# Protocol: the biaxial strain in the (001) plane needed for a target volume per atom of GeSnO2 (P4/nmm)

The question is at which biaxial strain in the (001) plane the volume per atom of GeSnO2 (P4/nmm) reaches 16.641 Å³, within 0.030 Å³. I answer it with rVV10 calculations in the unnamed plane-wave code. My calculations are restricted to the settings -1.5, -0.75, 0, +0.75 and +1.5 %, so I cannot evaluate any value in between.

I begin with a run at 0 % and obtain 16.824 Å³. The result so far is too high. Since stretching a crystal usually gives it more volume, I move to −1.5 %, which gives 16.500 Å³.

Drawing a straight line through the last two runs puts the target at roughly −0.85 %. I take −0.75 %, the nearest available, and get 16.656 Å³. With this the target is met, and I close the search after three runs.